# Target band gap for AlGaIn2O6 (R3): a scan over biaxial strain in the (0001) plane

We seek the biaxial strain in the (0001) plane for which the band gap of AlGaIn2O6 (R3) equals 1.730 eV within 0.020 eV. The calculations are done with PBE using Quantum ESPRESSO 7.5. The set of possible settings was limited to -1.2, 0, +1.2 and +2.4 %.

We begin at 0 %. The result is 1.871 eV. This is too high. One run does not show which direction to go, so a second run is made at -1.2 %. It gives 2.003 eV. Fitting a straight line to the last two runs points to about +1.3 %. We take +1.2 % as the nearest option. The result is 1.718 eV. The result falls within the tolerance. In total, the search took three runs.